# Finding the biaxial strain in the (0001) plane that gives BN (wurtzite) a chosen band gap

Our task is to find the biaxial strain in the (0001) plane at which BN (wurtzite) has a band gap of 5.08 eV, within 0.01 eV. Calculations with PBEsol, run in Elk, will answer it. The choice is restricted to -0.75, 0, +0.75 and +1.5 %, since these are the only settings at which a run can be made.

The search opens with a run at +0.75 %, which gives 5.02 eV. This is too low, and a single run does not tell us which way to go. A second run at +1.5 % gives 5.08 eV. This result lies within the tolerance, which completes the search.